## Selection of a crystal with a target effective electron mass from crystals that contain indium

An effective electron mass of 0.721 mₑ, within 0.020 mₑ, was sought among 13 crystals that contain indium by calculating one candidate at a time with r2SCAN+D3(BJ) in the unnamed code. The following table gives the minimum direct gap of the candidates, taken from earlier calculations.

```
candidate    structure  minimum direct gap (eV)
YSc2InN4        I4/mmm                    1.056
AlGa2In3P6          C2                    1.735
LiIn2AgSe4         I-4                    1.322
Sc3InN4          P-6m2                    1.752
ScInN2            R-3m                    3.111
AlInCu2O4        P-3m1                    1.859
Sc3In2N5        I4/mmm                    0.752
InBiTe3            R3m                    1.104
AlGa2In3Sb6         Cm                    0.395
AlGa2In3Sb6         C2                    0.416
In4TeSeS2           Cm                    1.007
ZnIn2SiO6         I4/m                    1.391
ZnGaIn3CdO8        R3m                    1.855
```

In the search, use was made of the tendency, seen in earlier results for crystals that contain indium, of a larger minimum direct gap to go mostly with a larger effective electron mass.

The first candidate is LiIn2AgSe4, whose effective electron mass was calculated as 0.157 mₑ. This result is too low, so a candidate with a larger minimum direct gap was taken next: ScInN2, with a minimum direct gap of 3.111 eV. It gave 0.729 mₑ. With this, the sought crystal was found after two runs in total.